We look for a shear modulus of 9.51 GPa, within 1.00 GPa, among 8 crystals that contain tin. Each candidate is calculated separately. The method is MACE-MPA-0, the program MACE.

We already have the volume per atom for all candidates from earlier calculations. They are listed below.

\begin{tabular}{lrr}
\hline
candidate & structure & volume per atom (Å³) \\
\hline
SnPb2Se4 & Ama2 & 31.06 \\
Cu3Ag3Sn2 & P-6m2 & 17.08 \\
CaSnO3 & cubic perovskite & 13.46 \\
Ge3Sn2C & P3m1 & 22.68 \\
Mn3Cu3Sn2 & Amm2 & 14.90 \\
Si2Ge3Sn2C & Pmm2 & 21.59 \\
Sr6GeSnO2 & Imm2 & 26.64 \\
ZnSnCl6 & R-3 & 25.20 \\
\hline
\end{tabular}

Among crystals that contain tin, a larger volume per atom mostly goes with a lower shear modulus. Earlier results show this. It guides our choice.

Our first choice is ZnSnCl6. The calculated shear modulus is 12.72 GPa.

Too high. We need a larger volume per atom, so we take Sr6GeSnO2 (26.64 Å³). It gives 31.92 GPa.

The rule of thumb did not work for Sr6GeSnO2. Its result lies further from the target. The volume per atom is only part of the story. We go on. To bring the result down, a crystal with a larger volume per atom is chosen, namely SnPb2Se4 at 31.06 Å³, and it yields 9.84 GPa.

This is the crystal we want. It took three runs to find it.